Search over biaxial strain in the (0001) plane for a wanted volume per atom of CdHgTeS (P3m1)

The question was at which biaxial strain in the (0001) plane the volume per atom of CdHgTeS (P3m1) reaches 29.634 Å³, within 0.020 Å³. It was answered by calculations with vdW-DF-C09 in SIESTA. Calculations are restricted to the settings -1.5, -1, -0.5 and 0 %, and no others can be run.

A first run was made at 0 % and gave 29.945 Å³.

It is known that stretching a crystal usually gives it more volume. With the current value too high, the search was therefore moved to -0.5 %, where 29.801 Å³ was found.

By a linear estimate through the last two runs, about -1.08 % would be needed. At -1 %, the nearest setting available, 29.635 Å³ was obtained.

The target of 29.634 Å³ is met within the tolerance, so no further runs were needed.